Locating a crystal with a chosen band gap among crystals of space group Imm2

Using PBE+D3 in VASP, we went through 12 crystals of space group Imm2 one candidate at a time, looking for one with a band gap of 0.253 eV, within 0.040 eV. Before the calculations reported here, each structure was relaxed with PBEsol. For guidance we list the known mean atomic mass of each candidate:

\begin{tabular}{lr}
\hline
candidate & mean atomic mass (u) \\
\hline
Sr2Ca2Bi2O & 98.48 \\
AlGaBP3 & 33.41 \\
AlGaInSb3 & 96.13 \\
Sr2Ca2As2O & 60.18 \\
Sr2Ca2Sb2O & 73.56 \\
AlGa2Sb3 & 88.62 \\
GaIn2Sb3 & 110.77 \\
In2AuSb3 & 131.98 \\
GaIn2AsN2 & 67.05 \\
ZnBe6CdO8 & 22.49 \\
AlIn2Sb3 & 103.65 \\
In2BSb3 & 100.95 \\
\hline
\end{tabular}

Earlier work on crystals of space group Imm2 shows that their mean atomic mass and band gap mostly move in opposite directions: a higher mean atomic mass tends to mean a smaller band gap. This informs our choice.

First in line is Sr2Ca2Bi2O. Its band gap is 0.740 eV.

Since the value is too high, the next candidate should have a higher mean atomic mass. We chose GaIn2Sb3, with 110.77 u, and found 0.000 eV.

Following a straight line through the previous two results, the target lies at a mean atomic mass of about 106.57 u. We therefore take AlIn2Sb3, whose mean atomic mass of 103.65 u is closest among the rest, and obtain 0.268 eV.

That result lies within the tolerance, which makes this crystal the one sought. The search took three runs in total.